I sought the biaxial strain in the (001) plane at which the density of Ta2WMo2 (I4mm) reaches 14.90 g/cm³ within 0.03 g/cm³, using PBEsol calculations in Quantum ESPRESSO. Calculations can be carried out only at the following settings: -1.5, -0.75, 0, +0.75 and +1.5 %.

The initial calculation at 0 % resulted in 15.17 g/cm³.

It is known that stretching a crystal usually lowers its density. As my value so far was too high, I moved to +1.5 %, where the calculation gave 14.89 g/cm³. This lies within the tolerance around the target of 14.90 g/cm³, so I ended the search after two runs.